At which strain along [001] under uniaxial stress does the uniaxial stress of Si7Ge (Pm) reach 3.53 GPa, within 0.30 GPa? I answer this question with calculations using PET-MAD-S 1.6 in UPET. The available data are limited to the settings -2.4, -1.2, +1.2 and +2.4 %.

The run at -1.2 %, with which I began, gives -1.72 GPa. The search has so far produced a value that is too low. As more stretching needs more tensile stress, the setting to try next is +1.2 %. Its result is 1.71 GPa. On a linear estimate from the last two runs, the target lies at about +2.5 %. The next run was therefore at +2.4 %, which is as close as the settings allow, and it gives 3.37 GPa. With this result inside the tolerance, no further runs are needed. The search took three runs.